The goal is a mean nearest-neighbour distance of 2.367 Å for Al6AsP5 (P3m1), within 0.002 Å. We look for the pressure that gives it. The runs use GFN1-xTB in tblite. Nothing between the listed points is computed. The available settings are 0, 1, 2 and 3 GPa.

We start at 0 GPa. The result is 2.397 Å.

Right now we are too high. From physics, pressure usually brings the atoms closer together. So the next run should use 1 GPa. That run gives 2.386 Å.

A linear estimate from the last two points puts the target near 2.7 GPa. We run at 3 GPa, the closest available setting. That gives 2.366 Å.

This meets the target 2.367 Å within the tolerance. No more runs are needed.

Every run described above is in the next table. The rows follow the order of the runs.

```
pressure (GPa)  mean nearest-neighbour distance (Å)
0                                             2.397
1                                             2.386
3                                             2.366
```